Here the biaxial strain in the (001) plane is varied until the mean nearest-neighbour distance of TiZnO3 (Pna2_1) comes to 1.9023 Å, allowing 0.0006 Å either way. Each run is a PET-OMat-S+D3(BJ) calculation in UPET 0.3.1. The set of settings is fixed at -1.5, 0, +1.5 and +3 %, and runs outside that set are not possible.

Starting at 0 %, the calculation gives 1.9120 Å. The value so far is too high. Since stretching a crystal usually moves its atoms apart, the next setting to try is -1.5 %, which gives 1.9024 Å. This result is close enough to 1.9023 Å, and the search ends after two runs.